## Finding the biaxial strain in the (100) plane that gives Sc2Ge2O7 (C2/m) its target in-plane stress

We want the biaxial strain in the (100) plane at which the in-plane stress of Sc2Ge2O7 (C2/m) comes to 2.31 GPa, give or take 0.30 GPa, and we are finding it with HSE06 in the unnamed plane-wave code. The available settings are -1.5, -0.75, +0.75 and +1.5 %, and nothing in between can be run.

The first run, at +0.75 %, gives 1.58 GPa. Our current value is too low, and more stretching needs more tensile stress. That tells us which side to search, so the next setting was +1.5 %, giving 3.14 GPa. This search finds no suitable setting. The results for +0.75 % and +1.5 %, which are neighbours, enclose 2.31 GPa without either falling inside the tolerance. +0.75 % gets closest, with 1.58 GPa, and a linear interpolation suggests about +1.10 % would be needed.